## Finding a crystal of the desired minimum direct gap among crystals that contain tin

The question was which of 10 crystals that contain tin had a minimum direct gap of 3.49 eV, within 0.10 eV. The minimum direct gap was calculated with LDA in GPAW, one candidate at a time. The calculations started from structures that had already been relaxed with r2SCAN. The mean atomic mass of each candidate was already known and is listed in the following table.

```
candidate	structure	mean atomic mass (u)
Hf2SiSnO8	Pm	52.65
Si3SnO8	Cmmm	27.58
SnPb3Te4	Cmmm	156.34
K2SnCl6	P2_1/c	45.51
Hf2TiSnO8	I-42m	54.30
Sr2TiSnO6	I4/m	43.78
ZrSnPb2O6	Amm2	72.03
Mg2GeSnO6	Cc	33.59
TiPt2SnS8	C2/m	67.77
GeSn3O8	Pmmm	46.40
```

For crystals that contain tin, earlier work had found that the minimum direct gap tended to be smaller when the mean atomic mass was higher. This served as a guide in choosing candidates.

The search began with ZrSnPb2O6, which gave 2.26 eV. The result fell short of the target, and a candidate with a lower mean atomic mass was chosen, Si3SnO8 at 27.58 u. This gave 3.45 eV. This result met the target of 3.49 eV within the tolerance, so the crystal sought had been identified after two runs.